A target degree of spin polarisation near the Fermi level sought within crystals that contain germanium

The question addressed here is which of 12 crystals that contain germanium reaches a degree of spin polarisation near the Fermi level of 49 %, with a tolerance of 2 %. It is answered by calculating the degree of spin polarisation near the Fermi level with LDA in VASP, candidate by candidate. Relaxation of the crystal structures had been carried out beforehand with PBEsol. The values of the mean atomic mass, known beforehand for all candidates, are given in the table below.

```
candidate	mean atomic mass (u)
Fe3Ge (P6_3/mmc)	60.0
Mn2Co2SiGe (P-6m2)	54.7
CoPdGe (P4/nmm)	79.3
FeGe (P6/mmm)	64.2
Co3RuSi3Ge (R3)	54.3
Fe6CoGe (P4/mmm)	58.3
Fe6PtGe (P4/mmm)	75.3
GaCo4Ge3 (R3)	65.4
Co3NiSiGe (P3m1)	56.0
LaCrGe3 (P6_3/mmc)	81.8
Co4PtGe (P-6m2)	83.9
MnGe (P2_13)	63.8
```

The search is guided by earlier results for crystals that contain germanium: in these, a higher mean atomic mass is mostly accompanied by a higher degree of spin polarisation near the Fermi level. The initial calculation, for GaCo4Ge3, returns 24 %. This lies below the target. With its higher mean atomic mass of 81.8 u, LaCrGe3 is calculated next and gives 37 %. Too low. The search turns to Co4PtGe, whose mean atomic mass of 83.9 u is higher, and finds 49 %. The search ends with Co4PtGe, which gives 49 % and thus lies within the tolerance. In all, three runs were made.